Sommerfeld coefficient across crystals of three elements and the search for a target value

The question here is which of 10 crystals of three elements has a Sommerfeld coefficient of 1.11 mJ/(K²·mol of atoms), within 0.08 mJ/(K²·mol of atoms). The Sommerfeld coefficient is calculated with PBEsol+DMFT in w2dynamics, one candidate at a time. I should mention that the geometries were relaxed with r2SCAN before these calculations were done. DMFT describes the paramagnet at 600 K. We already have the quasiparticle mass enhancement of each candidate from earlier calculations. I have listed them here:

```
candidate,structure,mass enhancement
ZrTiSi,P4/nmm,1.24
Ni2CuSn3,R-3c,1.17
Al3PtRu2,Cmmm,1.09
V6SiSn,Pm-3,1.34
Ni2PtSi4,R-3m,1.04
Al4CoNi,P4/mmm,1.20
Rh2WMo,P4/mmm,1.09
TiAl3Ni2,P4/mmm,1.24
Nb4CN2,I-4m2,1.09
AlWMo2,P4_2/mmc,1.07
```

The choice was guided by earlier results for crystals of three elements, where those with a larger quasiparticle mass enhancement mostly had a larger Sommerfeld coefficient.

Starting with Al4CoNi, the result was 1.50 mJ/(K²·mol of atoms).

Too high, so the search moved to a smaller quasiparticle mass enhancement. The next candidate, Ni2CuSn3 with 1.17, gave 1.13 mJ/(K²·mol of atoms).

With 1.13 mJ/(K²·mol of atoms), Ni2CuSn3 meets the target of 1.11 mJ/(K²·mol of atoms). In all, this took two runs.